Searching over the share of Si replaced by Ru for a wanted lattice parameter b in Si2N2O (Cmc2_1)

The question is at what share of Si replaced by Ru the lattice parameter b of Si2N2O (Cmc2_1) equals 5.526 Å, give or take 0.002 Å. Each run is an r2SCAN+rVV10 calculation in the unnamed code. Keep in mind that runs are restricted to 0, 6.25, 12.5 and 25 %.

At 6.25 %, the result is 5.491 Å.

The value is below the target. To see which way the setting acts, we try 25 % and get 5.527 Å. This meets the target, and we stop.